Target: a mean nearest-neighbour distance of 2.690 Å (tolerance 0.001 Å) for Hf2TiTe2Se4 (P3m1), adjusted through the biaxial strain in the (0001) plane. Method: r2SCAN+D3(BJ), VASP. The computed settings are restricted to 0, +0.8, +1.6 and +2.4 %.

Starting at 0 %, the calculation gives 2.671 Å. The result is too low. The side of the next step is fixed by the fact that stretching a crystal usually moves its atoms apart, and the run at +1.6 % gave 2.684 Å. From a straight line through the previous two runs, the target is expected at about +2.34 %. The next run was therefore made at +2.4 % and gives 2.690 Å. With this result inside the tolerance, the search is complete. It required three runs.